# Screening crystals that contain oxygen for a chosen mean nearest-neighbour distance

Among 15 crystals that contain oxygen, one with a mean nearest-neighbour distance of 2.14 Å is sought. The tolerance is 0.02 Å. Candidates are calculated one after another with PBEsol in VASP 6.6.1. The mean atomic mass is known for all candidates. The table lists it.

```
candidate     structure  mean atomic mass (u)
Ce3HfO8           Pm-3m                  60.6
CoPdSO              R3m                  53.4
Y2TaNbO8            P-1                  48.3
Bi4INO4            C2/m                 104.1
Nb2Sn2Pb4O13       Imm2                  69.5
Ca3NbVO8             Cm                  30.2
Sr2Hf2TeO5         I422                  74.0
SnO2                 P1                  50.2
TaNbAs2O8            Pm                  46.0
Ba2LaCu3O6       P4/mmm                  58.4
SnPbBi2O6           R32                  84.0
Mg3Zn4O7             Cm                  31.9
TiTaN2O            Fmmm                  54.6
LiAgCO3              P1                  29.1
HfGeO4             Pmmn                  52.5
```

The choice of candidates is guided by earlier results. For crystals that contain oxygen, those with a higher mean atomic mass mostly have a larger mean nearest-neighbour distance.

The first candidate is Y2TaNbO8. Its mean nearest-neighbour distance comes out as 1.97 Å. Too low a value calls for a higher mean atomic mass. The next candidate is Nb2Sn2Pb4O13, at 69.5 u. The result is 2.07 Å. The straight line through the last two results points to a mean atomic mass of about 84.3 u. The next candidate is SnPbBi2O6, at 84.0 u. Its value is 2.13 Å. This is within the tolerance. This crystal is the one sought.